### A worked search: the change in volume per atom of point defects in crystals that contain tungsten

In this example we had 14 point defects in crystals that contain tungsten and wanted to find one with a change in volume per atom of −1.211 %, within 0.100 %. We calculated the change in volume per atom with PBE+D3(BJ) in GPAW, one candidate at a time.

The following table shows the distance to the site's neighbours for each candidate, taken from earlier calculations.

| candidate | crystal structure | defect | mean distance to neighbours (Å) |
|---|---|---|---|
| WMoTe2Se2 | P-6m2 | As-doped, cell of 24 atoms | 2.5484 |
| Nb2WMoS8 | P3m1 | 16.7% Ta | 2.4482 |
| WMoSe4 | P-6m2 | Re-doped, cell of 24 atoms | 2.5169 |
| WMo3Te8 | Pm | 6.25% Sb | 2.7925 |
| WMoSe3S | P3m1 | I-doped, cell of 24 atoms | 2.7895 |
| WMo3TeS7 | P3m1 | Sb-doped, cell of 36 atoms | 2.8147 |
| WMoSe2S2 | Pm | 12.5% Cl | 2.4880 |
| WMoSeS3 | P3m1 | Bi-doped, cell of 36 atoms | 2.8930 |
| NbWTe2S2 | P3m1 | 25% Bi | 3.0951 |
| VWS4 | P-6m2 | 6.25% Br | 2.5430 |
| WTeS | P3m1 | P-doped, cell of 36 atoms | 2.4351 |
| WMo3Te4S4 | Pm | 25% P | 2.4154 |
| Ta2W2Te3Se5 | P3m1 | As-doped, cell of 36 atoms | 2.5887 |
| W3MoTe4Se4 | Pmm2 | 12.5% Bi | 2.8655 |

From earlier results we knew that, for point defects in crystals that contain tungsten, the change in volume per atom mostly rose with the distance to the site's neighbours. So when we needed a larger change in volume per atom, we looked at candidates with a larger distance to the site's neighbours. The search started with WMo3Te8 with 6.25% Sb. The calculation gave −0.600 %. The result was above the target. We therefore picked I-doped WMoSe3S, with a smaller distance to the site's neighbours of 2.7895 Å, and got 1.443 %. Against the rule of thumb, I-doped WMoSe3S took us further from the target. This showed that the distance to the site's neighbours alone did not decide the result, and the search went on. We were above the target. Following the rule of thumb, we tried WMo3Te4S4 with 25% P, whose distance to the site's neighbours of 2.4154 Å is smaller. The result was −1.907 %. A straight line through the last two results gave about 2.4931 Å for the distance to the site's neighbours we needed. The closest candidate still available was WMoSe2S2 with 12.5% Cl, at 2.4880 Å, and it gave −1.232 %. This crystal met the target of −1.211 % within the tolerance, so we stopped.